Problem: at which strain along [001] under uniaxial stress does the transverse strain of TiTaC2 (P2/m) reach -0.419 %, to within 0.040 %? We answer this with PET-OMAD-S calculations in UPET. Keep in mind that calculations are available only at -1.5, -0.75, +0.75 and +1.5 %, so the answer has to be one of these settings.

The first run, at -0.75 %, gives 0.238 %. So far the result is too high. Recall that a crystal that is stretched in one direction usually shrinks across it. Following that, we try +1.5 % next and obtain -0.405 %. This is within the tolerance, so the search stops here.